Calculations with PBEsol in VASP are used to determine the biaxial strain in the (0001) plane at which the volume per atom of Fe2O3 (R-3c) comes to 8.259 Å³, within a tolerance of 0.020 Å³. The calculations, however, can only be carried out at -4.5, -3, -1.5 and 0 %, and at no other settings.

At 0 %, the initial run gives a value of 8.465 Å³. The result up to this point is too high. It is known that stretching a crystal usually gives it more volume, so the setting has to be shifted accordingly, and with -1.5 % the calculation gives 8.365 Å³. Drawing a straight line through the two latest results, we expect the target near -3.1 %. We therefore run at -3 %, the closest setting available, and obtain 8.262 Å³. The result is close enough to the target value of 8.259 Å³ to fall within the tolerance, and the search is complete after three runs.